This search looks for a crystal with a bulk modulus of 44 GPa, within 10 GPa, among 12 crystals of space group P3m1 that contain carbon. The bulk modulus is calculated with SevenNet-l3i5 in SevenNet, one candidate at a time. Earlier calculations give the formation energy for every candidate. They are listed below.

```
candidate   formation energy (eV/atom)
NbWSi3C5                          0.02
HfWC                             -0.40
Ti2VCN2                          -1.29
HfWCN                            -0.70
Si7SnC8                          -0.06
TiWC                             -0.50
Si3Pb4C                           0.78
TiTa2Nb5C4                       -0.55
ZrWC                             -0.34
GeSnPbC                           0.71
Si2SnPbC2                         0.44
TiAl2Mo3C2                       -0.37
```

Earlier results cover crystals of space group P3m1 that contain carbon. They show that a higher formation energy mostly comes with a lower bulk modulus. The workflow uses this to pick candidates.

TiWC is calculated first. It gives 226 GPa. The value is too high. Si3Pb4C is calculated next, because its formation energy of 0.78 eV/atom is higher. The result is 47 GPa. Its result matches the target of 44 GPa within the tolerance. This crystal is the one sought.